Log: minimum direct gap of BaCd2P2 (P-3m1) as a function of biaxial strain in the (0001) plane

Using PBEsol in PySCF, I vary the biaxial strain in the (0001) plane until the minimum direct gap of BaCd2P2 (P-3m1) is 0.505 eV to within 0.005 eV. I used structures relaxed beforehand with PBE. Runs are possible at -0.8, 0, +0.8 and +1.6 % and at no other setting.

At 0 % the result is 0.527 eV. That is too high, and one run does not tell me which way to go, so I made a second run at −0.8 %. It gives 0.540 eV. Drawing a straight line through the last two points puts the target near +1.35 %. At +1.6 %, the nearest available, the result is 0.447 eV. The target lies between the results at 0 % and +1.6 %, so I tried +0.8 %, which lies between them. It gives 0.503 eV. This is within tolerance, so the search ends after four runs. Between the runs, an interpolation puts exactly 0.505 eV at about +0.733 %.